At which strain along [111] under uniaxial stress does the minimum direct gap of AlSb (zinc blende) come to 1.472 eV, to within 0.010 eV? This is answered here by PBE+D3(BJ) calculations using PySCF. All crystal structures had first been relaxed with PBEsol before the values were calculated. Runs are limited to the following settings: 0, +0.75, +1.5 and +2.25 %.

At 0 %, a value of 1.609 eV is obtained. The first run was made at an extreme of the available settings, and the value obtained was too high. Only the settings on one side therefore remain, and +1.5 % is taken next. It gives 1.474 eV. The tolerance is met, and no further runs are needed. In all, two runs were made.